How the biaxial strain in the (0001) plane controls the density of Cr2N (P-31m)

We want to know the biaxial strain in the (0001) plane for which the density of Cr2N (P-31m) comes to 7.07 g/cm³ within 0.01 g/cm³. Calculations with PET-OMAD-S, carried out in UPET 0.3.1, will tell us. You are limited to the settings -0.75, 0, +0.75 and +1.5 %, and no runs can be made at values in between.

As a starting point we take 0 %, and the result is 7.03 g/cm³. Our current result is too low, and we know that stretching a crystal usually lowers its density. This tells us which side of the range to search, and the next run, with -0.75 %, gives 7.07 g/cm³. This meets the target of 7.07 g/cm³ within the tolerance, and the search is complete.